# Band gap of La2TeO2 (I4/mmm) as a function of share of O replaced by S, and where it meets the target

The question here is at which share of O replaced by S the band gap of La2TeO2 (I4/mmm) reaches 1.07 eV, within 0.05 eV. I answered it with PBEsol calculations in VASP. I should say that runs are possible at 0, 25, 50, 75 and 100 % and at nothing in between.

Starting at 25 %, the result was 1.85 eV. This is above the target, but a single run doesn't show which way to move. A second run at 50 % gave 1.57 eV. The linear estimate from the two latest runs is about 95 %. At 100 %, the nearest setting available, the result was 1.07 eV. With 1.07 eV at 100 %, the target is met. In all, this took three runs.